Search among crystals of space group I4/mmm for a target maximum zone-centre phonon frequency without LO shift

Calculations with MACE-MPA-0 in MACE were run on 11 crystals of space group I4/mmm, one at a time, to find one whose maximum zone-centre phonon frequency without LO shift reached 459.6 cm⁻¹ within 10.0 cm⁻¹.

Earlier calculations had given the mean nearest-neighbour distance for every candidate. These values are listed below.

```
candidate  mean nearest-neighbour distance (Å)
K2SrSb2O7                                2.182
Ti2InCu                                  2.839
ScGa4Mo2                                 2.630
Ti2GaCu                                  2.766
ThAl8Fe4                                 2.617
Hf2CrCN2                                 2.168
Ti2AlCu                                  2.758
Al4Sn                                    2.873
LaCu2PS2                                 2.533
Zn2InPO2                                 2.207
TaPt2                                    2.758
```

The next candidate was chosen using earlier results for crystals of space group I4/mmm, in which a larger mean nearest-neighbour distance mostly came with a lower maximum zone-centre phonon frequency without LO shift. Run 1 was on LaCu2PS2. The maximum zone-centre phonon frequency without LO shift came to 243.0 cm⁻¹. Since the value was too low, the next candidate needed a smaller mean nearest-neighbour distance. Hf2CrCN2, at 2.168 Å, was run and gave 555.8 cm⁻¹. The last two results, joined by a straight line, placed the target near a mean nearest-neighbour distance of 2.280 Å. The nearest candidate left, Zn2InPO2 at 2.207 Å, was run next and gave 454.9 cm⁻¹. The value fell within the tolerance, so the search ended with this crystal.